### Screening of films that contain oxygen by work function

This section searches 14 films that contain oxygen for a work function of 4.57 eV, with a tolerance of 0.10 eV. Each candidate is calculated in turn with PBEsol using VASP. Earlier calculations give the mean nearest-neighbour distance of each candidate, listed in the following table.

```
candidate,crystal structure,film,mean nearest-neighbour distance (Å)
CeRuPO(100),P4/nmm,6.0 Å,2.254
Si4SeO7(110),–,"12 Å, Se at the surface",1.815
NbWO4(010),Cmmm,14.1 Å,1.963
Ru3W3Se2O10(100),–,"10 Å, Se at the surface",1.989
NbMnO4(100),I-4m2,7.8 Å,1.890
TiNbO4(100),Cmmm,13.2 Å,1.908
Mg4NiO5(10-10),–,"14 Å, Ni at the surface",1.921
MgFeNiO3(001),–,"13 Å, Ni at the surface",2.084
MnO(001),–,"11 Å, Mn at the surface",2.170
Gd2BiO2(101),I4/mmm,11.2 Å,2.414
CrO2(001),–,"7 Å, O at the surface",1.776
Fe2CoO3(001),–,"13 Å, Fe at the surface",2.071
CuPtO2(110),Pmna,8.2 Å,1.926
Ta2FeO6(100),P4_2/mnm,4.8 Å,1.883
```

Within films that contain oxygen, earlier results link a larger mean nearest-neighbour distance to a smaller value of work function in most cases. The candidates are chosen accordingly. The calculation for CeRuPO(100), taken first, yields 3.75 eV. To raise the value, the next candidate is MgFeNiO3(001), with a smaller mean nearest-neighbour distance of 2.084 Å. Its result is 4.61 eV. This is the crystal that was looked for, and the search ends.